**Finding the strain along [001] under uniaxial stress that gives PdSeS (P2_1/c) a chosen volume per atom**

The question is which strain along [001] under uniaxial stress gives PdSeS (P2_1/c) a volume per atom of 21.244 Å³, with a tolerance of 0.010 Å³. Runs with rVV10 in VASP settle it. The setting must come from the list -1, -0.5, 0, +0.5 and +1 %, as these are the only values at which a run is possible.

A first calculation at +0.5 % returns 21.377 Å³.

The value so far is too high. Since stretching a crystal usually gives it more volume, the next run moves to 0 %, which gives 21.304 Å³.

Drawing a straight line through the last two results, we expect the target at about −0.41 %. The nearest setting we can use is −0.5 %, which yields 21.245 Å³.

This lies within the tolerance, and the search ends after three runs.